At what share of Ga replaced by Al does the lattice parameter c of GaInN2 (Pm) reach 10.72 Å within 0.01 Å? Runs with LDA in SIESTA 5.4.2 settle this. Calculations are available only at 0, 25, 50, 75 and 100 %, so the answer must be chosen from these settings.

At 0 %, the starting point, the result is 10.88 Å.

The opening run, at the outermost setting, returned a value that is too high. The remaining candidates all lie on one side of it, so 50 % follows, with a result of 10.81 Å.

The change was in the right direction yet fell short, and 75 % is tried next, with 10.76 Å as the result.

A linear estimate places the target at about 95 %. At 100 %, the nearest available setting, the result is 10.72 Å.

The result is within the tolerance, which ends the search after four runs.